The aim of this part of the work was to locate the pressure for which the volume per atom of Ta2SiGe (Pmmm) equals 16.28 Å³ within a tolerance of 0.03 Å³. The calculations were carried out with PBE in VASP 6.6.1. Since runs are possible only at 0, 1.5, 3 and 6 GPa, the answer is restricted to these values.

At 0 GPa, the initial run gives 16.44 Å³.

It is known that pressure lowers the volume per atom. As the current result was too high, this pointed to 1.5 GPa as the next setting, and the run there gave 16.29 Å³. The result is thus within the tolerance, and the search concluded after two runs in total.